Locating the thickness of a film with (10-10) faces that yields a desired work function for CuAuSb2 (P-3m1)

Using VASP with PBEsol, we search for the thickness of a film with (10-10) faces that brings the work function of CuAuSb2 (P-3m1) to 4.44 eV within 0.01 eV. Only the settings 3.7, 7.4, 11.1 and 14.9 Å are admissible for the calculations.

The first run, at 7.4 Å, gives 4.35 eV. With the result below the target and only one point available, a run at 3.7 Å tests the direction. It returns 4.11 eV. The wrong direction was taken, so the next run lies on the other side, at 11.1 Å. It gives 4.42 eV. The step was too small, though correctly directed. The next run, at 14.9 Å, gives 4.44 eV. The result is close enough to the target of 4.44 eV, so no further runs are needed.

All runs described above are listed below in the order performed.

```
thickness (Å)  work function (eV)
7.4                          4.35
3.7                          4.11
11.1                         4.42
14.9                         4.44
```